The target is a mean nearest-neighbour distance of 2.487 Å, within 0.020 Å, among 13 crystals that contain arsenic. Each candidate's mean nearest-neighbour distance is calculated in turn with PBE in VASP. Each candidate's mean atomic mass is known beforehand and listed here.

| candidate | mean atomic mass (u) |
|---|---|
| Ga2In2As3P (Pm) | 78.10 |
| Ni8BiSbAs6 (Fmm2) | 78.11 |
| Al2Ga3As5 (I-4m2) | 63.77 |
| RbCdHg3As3 (Pmm2) | 128.05 |
| Pt6SbAs (P4/nmm) | 170.90 |
| Al3GaB2As4P2 (Cm) | 44.49 |
| ZnGaHgAs2 (P2/m) | 97.11 |
| Ga3SbAsP3 (Cm) | 62.35 |
| TaNb3Sb2As2 (Cm) | 106.63 |
| Ni4SbAsP2S4 (P1) | 51.80 |
| Al6GaAs6N (Imm2) | 49.65 |
| AlGa7As7P (Cm) | 66.90 |
| In4SbAs2P (P-42m) | 95.23 |

The choice of candidates rests on earlier results for crystals that contain arsenic: those with a higher mean atomic mass mostly have a larger mean nearest-neighbour distance.

I started with TaNb3Sb2As2. Its mean nearest-neighbour distance comes out as 2.670 Å. Above the target. Ga2In2As3P has a lower mean atomic mass, 78.10 u, and gives 2.492 Å. So this crystal is the one that was wanted, and no further candidates need to be checked.